Which of 15 crystals of space group P-1 has a minimum direct gap of 1.41 eV, within 0.10 eV? This is answered by calculating the minimum direct gap of one candidate at a time, with PBEsol in VASP. For each candidate, the volume per atom is already known from previous calculations. These values are listed below.

| candidate | volume per atom (Å³) |
|---|---|
| TiNbSbO6 | 12.155 |
| La4LuSc3O12 | 13.440 |
| Ca2MgAs2H4O10 | 10.426 |
| LiBeBO3 | 8.463 |
| Ag2PbP2O7 | 13.707 |
| NbAsO4 | 13.344 |
| Zr2HfTiO8 | 12.015 |
| AlAuPt2F12 | 13.332 |
| RbIn2AgBr8 | 30.792 |
| Si2GeSnO8 | 9.233 |
| LiV4BiO12 | 11.777 |
| LiGaMo2O8 | 12.793 |
| Na4TeO5 | 12.349 |
| KLi4NbO5 | 10.802 |
| AlAgPt2F12 | 13.269 |

Among crystals of space group P-1, earlier results suggest that the minimum direct gap mostly falls as the volume per atom rises. The search uses this to choose the next candidate.

The first candidate is AlAuPt2F12, and its minimum direct gap comes out as 0.92 eV. The last result is too low, so a crystal with a smaller volume per atom is next: Zr2HfTiO8, whose volume per atom is 12.015 Å³. It gives 2.49 eV. The last result is too high, so a crystal with a larger volume per atom is next: AlAgPt2F12, whose volume per atom is 13.269 Å³. It gives 1.43 eV. This crystal fits the search, and no further candidates are needed.